Computational search for a given band gap in crystals that contain nitrogen

The band gap of 10 crystals that contain nitrogen is computed candidate by candidate at the evGW0@r2SCAN level in VASP until a value of 2.360 eV within 0.100 eV is obtained. Structural relaxation was performed separately, using HSE06, before the properties were computed.

The following table gives the mean atomic mass of each candidate, which is known in advance.

| candidate | structure | mean atomic mass (u) |
|---|---|---|
| AlGa2N3 | P3m1 | 34.74 |
| InAlN2 | P3m1 | 42.45 |
| Mg3BN3 | P4/mmm | 17.96 |
| MgZn3C4N8 | R-3m | 23.78 |
| AlGa4InN6 | Cmmm | 42.06 |
| Sc2GaN3 | C2/c | 33.61 |
| Si3Sn3N8 | Imm2 | 39.46 |
| Sc2AlN3 | C2/c | 26.49 |
| SiC2N4 | Pn-3m | 15.45 |
| YN | rock salt | 51.46 |

Candidates are selected on the basis that, for crystals that contain nitrogen, earlier results mostly link a higher mean atomic mass with a smaller band gap. The search begins with MgZn3C4N8, for which a band gap of 4.269 eV is calculated. The value exceeds the target, so a candidate with a higher mean atomic mass is chosen. For Si3Sn3N8 (39.46 u), 2.774 eV is obtained. The target is estimated at a mean atomic mass of about 43.80 u by a straight line through the last two points, and InAlN2, with 42.45 u, is the closest remaining choice. It gives 2.338 eV. The search ends with InAlN2, whose value of 2.338 eV lies within the tolerance. Three runs were performed in total.